**Finding the pressure that gives HfTi2SiO8 (Pmmm) the wanted mean nearest-neighbour distance**

Target for HfTi2SiO8 (Pmmm): a mean nearest-neighbour distance of 1.901 Å, within 0.001 Å. I change the pressure and calculate each setting with LAK in VASP. The settings open to me are 0, 2.5, 5 and 7.5 GPa, and nothing else.

The first run, at 0 GPa, gives 1.915 Å. So far the result is too high. I know that pressure usually brings the atoms closer together, so the next setting to try was 2.5 GPa. It gave 1.908 Å.

By a straight line through the last two results, the target lies at about 5.0 GPa. I ran the nearest setting, 5 GPa, and got 1.901 Å. This is within tolerance, so the search ends after three runs.